This section searches 15 crystals that contain silicon for one with a band gap of 6.2 eV. A deviation of 0.2 eV is allowed. Each candidate is calculated separately with HSEsol in VASP. The atomic positions and cells were relaxed with PBEsol beforehand. The mean atomic mass is already known for every candidate. It is listed in the table below.

```
candidate           mean atomic mass (u)
Sc2SiGeO7 (Cm)                     27.51
SiGeSn2Te8 (P-42m)                113.24
Y2HfSiO7 (Cm)                      45.13
Ga2SiGeO7 (Cm)                     32.01
Au2HgSiTe4 (I-42m)                141.63
IrSi (P2_13)                      110.15
Mg6SiGe2 (Immm)                    35.46
HfSiSn2O8 (Cmm2)                   47.67
Si3GeSn2 (I-4m2)                   65.72
SiGeSn2O8 (Immm)                   38.84
Si2Ge3SnN8 (Pm)                    36.06
HfSi5N8 (F-43m)                    30.78
SiSn (Imm2)                        73.40
Mg4SiSnO8 (I-4)                    26.57
K2Si2O5 (I4_1/a)                   23.82
```

Earlier results for crystals that contain silicon show a trend. Those with a higher mean atomic mass mostly have a smaller band gap. We use this to guide the choice.

First, SiSn is calculated. The result is 0.3 eV. The value lies below the target. A crystal with a lower mean atomic mass is therefore next. This is K2Si2O5, at 23.82 u. The result is 6.1 eV. This crystal meets the target. No further candidates need to be checked.